Among 12 crystals of space group Cm, one with a minimum direct gap of 1.7 eV, within 0.1 eV, is sought. Calculations with PBE in GPAW 26.7.0 are run one candidate at a time. The crystal structures were relaxed beforehand with another method, r2SCAN.

For each candidate, the known mean atomic mass is shown in the table.

```
candidate    mean atomic mass (u)
Mg2Zn3CdO6                     38
Ge2TeS                         76
MgZr2ZnO6                      37
Zn2Cd3HgTe6                   120
Li2AsPS6                       31
Mg4TeSeS2                      46
ZnCd5Se5S                      88
MgCd2Te2Se                     97
Si7SnC8                        26
Cd4TeSeS2                      90
AlIn3N4                        53
CdHgS2                         94
```

Among crystals of space group Cm, a higher mean atomic mass mostly goes with a smaller minimum direct gap. This follows from earlier results and guides the search.

For ZnCd5Se5S, the first candidate, the calculated minimum direct gap is 0.7 eV. This is under the target. Next is AlIn3N4, with a lower mean atomic mass of 53 u. The result is 0.4 eV. The result for AlIn3N4 moved away from the target, against the rule of thumb. So the mean atomic mass is not all that counts. The search goes on. Since the value is too low, we move to a lower mean atomic mass. The candidate is Si7SnC8 (26 u), which gives 1.7 eV. The value fits the target within the tolerance. The search ends after three runs.